# HfSe2 (CdI2 type): setting the phonon-limited hole mobility at 300 K in the strained plane by biaxial strain in the (0001) plane

For HfSe2 (CdI2 type), we search for the biaxial strain in the (0001) plane that gives a phonon-limited hole mobility at 300 K in the strained plane of 140 cm²/(V s), with a tolerance of 6 cm²/(V s). The calculations use r2SCAN+D3(BJ) in VASP. For the mobility, the bands were fitted to HSE06 in VASP, and the electron–phonon couplings come from a GGA in Quantum ESPRESSO. The settings we are able to run are -0.75, 0, +0.75 and +1.5 %, and no others.

Starting at 0 %, we obtain 109 cm²/(V s). The value is below the target, but from a single run we cannot tell the direction. A second run at +1.5 % gives 27 cm²/(V s).

Fitting a straight line to the last two points gives about −0.57 %. The closest setting we can use is −0.75 %, with a result of 143 cm²/(V s). This value is close enough to the target, and we stop after three runs.